This section describes a search among 15 crystals of four elements for a band gap of 6.871 eV, within a tolerance of 0.100 eV. Each candidate was calculated in turn with LDA as implemented in FLEUR. Before these calculations, the structures were relaxed with a different method, PBEsol. The following table gives the known mean atomic mass of each candidate.

```
candidate           mean atomic mass (u)
HfCrAgS4 (P2/m)                     66.7
NaLiTa2O6 (R3)                      48.8
Hg4SnTeS4 (R3m)                    117.7
TiAlNiRh (P4mm)                     59.1
SiGe2SnO8 (Imm2)                    35.0
La2HfPbO6 (R-3)                     76.0
YSc6Ga3N10 (Pm)                     35.4
Zr2VMn4W (R-3m)                     79.6
NiCu2Ag3Sn2 (Amm2)                  93.4
K2NaAlF6 (Fm-3m)                    24.2
RbLaAsCl (R3m)                      83.7
AlNi2Cu4Pt (R-3m)                   74.2
Ta2MoSi5Ge (Cm)                     74.5
ZrHf2TiS8 (I-42m)                   62.7
Cd4Te2SeS (Cm)                     102.0
```

For crystals of four elements, earlier results indicate that the band gap is mostly smaller where the mean atomic mass is higher. The choice of candidates follows this trend.

The search begins with ZrHf2TiS8. Its band gap is 0.540 eV.

This is below the target, so we turned to K2NaAlF6, whose mean atomic mass of 24.2 u is lower. Its result is 6.812 eV.

The search is complete: this is the crystal being looked for.